### Searching films that contain tin for a target work function

To find which of 8 films that contain tin reaches a work function of 4.56 eV within 0.03 eV, calculations with LDA in GPAW 26.7.0 are made candidate by candidate. Listed below is the mean nearest-neighbour distance of each candidate, taken from earlier calculations.

```
candidate,crystal structure,film,mean nearest-neighbour distance (Å)
Ge2Sn2Cl(0001),–,"14 Å, H-capped, Cl at the surface",2.4326
Cu3Sn(0001),P6_3/mmc,6.3 Å,2.5828
AgAu2Sn(11-20),P-6m2,6.2 Å,2.7025
SrAg2Sn2(100),I4/mmm,6.9 Å,2.8175
RhSn(001),P2_13,7.6 Å,2.6111
Na2AlSi2Sn(100),–,"8 Å, Sn at the surface",2.6879
LiMg2Sn(010),Cm,6.7 Å,2.8922
SnSe(001),rock salt,14.9 Å,2.8203
```

Among films that contain tin, a larger mean nearest-neighbour distance has mostly gone with a smaller work function in earlier results, and this guides the search.

The first candidate is Ge2Sn2Cl(0001), and its work function comes out as 6.18 eV.

Next, because the value is too high, comes SnSe(001), whose mean nearest-neighbour distance of 2.8203 Å is larger. Its result is 4.19 eV.

On a straight line through the two latest results, the target lies near a mean nearest-neighbour distance of 2.7482 Å. Among the remaining candidates, AgAu2Sn(11-20) (2.7025 Å) is closest and yields 4.73 eV.

That is too high, so a crystal with a larger mean nearest-neighbour distance comes next: SrAg2Sn2(100), whose mean nearest-neighbour distance is 2.8175 Å. It gives 4.19 eV.

No crystal was found. According to the guiding rule and the values computed so far, the wanted structure should have a mean nearest-neighbour distance between 2.7025 Å and 2.8175 Å, but no untried candidate has a value in that range. The closest result was the 4.73 eV obtained for AgAu2Sn(11-20).